### Biaxial strain in the (0001) plane as a route to a target minimum direct gap in GaAlN2 (R3m)

Which biaxial strain in the (0001) plane gives GaAlN2 (R3m) a minimum direct gap of 2.58 eV, within 0.01 eV, is determined here by calculations with rev-vdW-DF2 in VASP. Runs could be performed at -1.6, -0.8, 0, +0.8 and +1.6 % and at no other settings.

At 0 %, the first run yields 2.62 eV.
A second run at -0.8 % is needed, because the value is too high and one run does not reveal which way to move. It gives 2.68 eV.
Drawing a straight line through the last two results puts the target near +0.53 %, so the next run is at +0.8 %, the closest setting available. It gives 2.56 eV.
The search therefore ends without a match. Its closest result is 2.56 eV, obtained with +0.8 %. The target of 2.58 eV lies between the results for 0 % and +0.8 %, and a straight line through them would reach it at roughly +0.53 %.

Listed below, in order of execution, are all the runs discussed so far.

```
strain (%)	minimum direct gap (eV)
0	2.62
-0.8	2.68
0.8	2.56
```